The task here is to find the strain along [0001] under uniaxial stress at which the transverse strain of In2AsP (R3m) comes to -0.124 %, within 0.020 %. We answer it by calculation with PBE+D3(BJ) in CP2K. We are restricted to the settings -1, -0.5, +0.5 and +1 %, since these are the only ones for which calculations can be run.

A first calculation at +1 % yields -0.231 %. The value so far is too low. Since a crystal that is stretched in one direction usually shrinks across it, the next setting lies on the side that corrects this, and it is +0.5 %. It gives -0.117 %. This lies within the tolerance of the target, so the search ends after two runs. Between the runs, interpolation puts the point where the value is exactly -0.124 % at about +0.531 %.